### Which pressure gives YB2 (P6/mmm) the wanted c-axis product of resistivity and mean free path

At what pressure does the c-axis product of resistivity and mean free path of YB2 (P6/mmm) reach 14.679 ×10⁻¹⁶ Ω m², within 0.009 ×10⁻¹⁶ Ω m²? Calculations with BLYP in VASP 6.6.1 answer this. The settings that can be computed are 0, 3, 6 and 12 GPa.

At 12 GPa, the first result is 14.589 ×10⁻¹⁶ Ω m².
The first run sat at the edge of the available settings. It came out too low. Settings on only one side are left to try. The run with 6 GPa gives 14.677 ×10⁻¹⁶ Ω m².
The result meets the target within the tolerance. No further runs are needed.